Crystals that contain tellurium selected by their minimum direct gap

Using r2SCAN in VASP, we calculate the minimum direct gap of 10 crystals that contain tellurium one at a time until one reaches 2.80 eV, within 0.08 eV.

The following table gives the mean atomic mass, already available for all candidates.

\begin{tabular}{lr}
\hline
candidate & mean atomic mass (u) \\
\hline
Pb2TeSe (C2/m) & 155.2 \\
Ca3Te2Se (P-6m2) & 75.7 \\
MgHg2Te3 (P3m1) & 134.7 \\
BaLi3GaTe4 (P-43m) & 82.0 \\
Mg5Te3Se2 (Cm) & 66.2 \\
ZnBe2Cd2Te5 (R3m) & 94.6 \\
K4PbTeC (R3m) & 71.9 \\
Rb5AgTe3 (P-62m) & 102.0 \\
MgHgTe2 (I-42d) & 120.0 \\
AlCdAgTe3 (Cm) & 105.0 \\
\hline
\end{tabular}

Earlier results for crystals that contain tellurium show that those with a higher mean atomic mass mostly have a smaller minimum direct gap. This trend guides the choice among the candidates.

The first candidate is MgHgTe2, and its minimum direct gap comes out as 1.23 eV.

That falls short of the target, which points to a lower mean atomic mass. The next candidate is Mg5Te3Se2 (66.2 u), and it yields 2.83 eV.

Since this result falls within the tolerance, this is the crystal that was sought, found after two runs.